For SiGe2SnO8 (Cmmm), the question is which strain along [100] under uniaxial stress yields a volume per atom of 9.669 Å³, within 0.005 Å³. The answer is sought through PBEsol calculations performed with Quantum ESPRESSO 7.5. The admissible settings are limited to -1.5, -1, -0.5 and 0 %.

The run at -0.5 % returns 9.635 Å³. At this stage the result is too low. It is known that stretching a crystal usually gives it more volume. The search therefore moves to 0 %, where the value is 9.672 Å³. The value is sufficiently close to the target of 9.669 Å³, and the search is complete after two runs. An interpolation between the runs places the exact value of 9.669 Å³ at approximately -0.041 %.